# Finding the pressure that gives Te3O4 (Pmmm) a chosen volume per atom

This section searches for the pressure that gives Te3O4 (Pmmm) a volume per atom of 20.607 Å³, within 0.100 Å³, using PBE+D3(BJ) in VASP 6.6.1. The available settings are 0, 2, 4, 6 and 8 GPa. Calculations at any other setting cannot be requested.

We start at 0 GPa and obtain 21.555 Å³.
So far the result is too high, and pressure lowers the volume per atom. The search therefore moves to 2 GPa, on the side that corrects this, and obtains 20.639 Å³.
With that, the target is reached within the tolerance and the workflow stops.